Question: which of 10 films with (11-20) faces that contain oxygen has an ionisation energy of 7.375 eV, within 0.060 eV? We calculate the ionisation energy one candidate at a time, using PBEsol in Quantum ESPRESSO.

The table below shows the band gap for each candidate. These values come from earlier calculations.

```
candidate,crystal structure,film,band gap (eV)
La2ScAlO6(11-20),R-3,11.1 Å,3.8
BeO(11-20),wurtzite,8.1 Å,6.0
MgTiO3(11-20),R-3,5.1 Å,3.2
TiO2(11-20),P6_222,6.7 Å,2.8
MgSnO3(11-20),R-3,7.9 Å,1.4
LiNbO3(11-20),R-3,5.2 Å,3.7
ScAlO3(11-20),R3m,11.2 Å,3.9
GaInCu2O4(11-20),P-3m1,7.8 Å,0.3
SrGeTeO6(11-20),P312,10.2 Å,1.7
AlInCdO4(11-20),R3m,5.0 Å,1.0
```

For films with (11-20) faces that contain oxygen, earlier results link band gap and ionisation energy. A larger band gap usually means a higher ionisation energy. The choice follows that link. For SrGeTeO6(11-20), the first candidate, we get 6.879 eV. The result is below the target. The next candidate should have a larger band gap. We take TiO2(11-20), whose band gap is 2.8 eV, and get 6.885 eV. This is too low. So we pick a crystal with a larger band gap: La2ScAlO6(11-20), at 3.8 eV. It gives 5.982 eV. With La2ScAlO6(11-20), the value moved away from the target. This shows that the band gap is only a rough guide. Since the value is too low, we look for a larger band gap. BeO(11-20) has 6.0 eV. It gives 7.364 eV. The result is close enough to the target. So this crystal is the one we wanted.